Mg2Pb (antifluorite): adjusting strain along [110] under uniaxial stress to reach a prescribed uniaxial stress

This search seeks the strain along [110] under uniaxial stress for which Mg2Pb (antifluorite) has a uniaxial stress of 0.544 GPa, with a tolerance of 0.100 GPa. Each run is a PBEsol calculation performed in VASP. Calculations are available only at the following settings: -2, -1, +1 and +2 %.

The search begins at −1 %, where the result is −0.578 GPa. The result up to this point is too low. Given that more stretching needs more tensile stress, the setting +2 % is examined next. It gives 1.065 GPa.

A linear estimate from the two latest runs gives approximately +1.0 %. The nearest available setting is +1 %, where the result is 0.514 GPa. This agrees with the target of 0.544 GPa within the tolerance, and the search ends after three runs.

The complete set of runs, arranged in the order in which they were made, is given in the table below.

```
strain (%)  uniaxial stress (GPa)
−1                         −0.578
2                           1.065
1                           0.514
```